**Setting the density of Hf3N4 (Fd-3m) by adjusting the share of Hf replaced by Zr**

Which share of Hf replaced by Zr brings the density of Hf3N4 (Fd-3m) to 8.862 g/cm³, within 0.300 g/cm³? PET-OMat-S calculations in UPET give the answer. Calculations can be done at 0, 16.7, 50, 83.3 and 100 % and at no other settings.

The first run, at 16.7 %, gives 9.727 g/cm³.

Too high. One run gives no direction, so the second is at 0 %, giving 10.561 g/cm³.

A straight line through the last two runs reaches the target at about 34 %. The nearest available setting, 50 %, gives 8.102 g/cm³.

Between the neighbouring settings 16.7 % and 50 % the result crosses the target 8.862 g/cm³, yet both miss the tolerance. 50 % is the closest, at 8.102 g/cm³, and a straight line between the two results meets the target at roughly 34 %.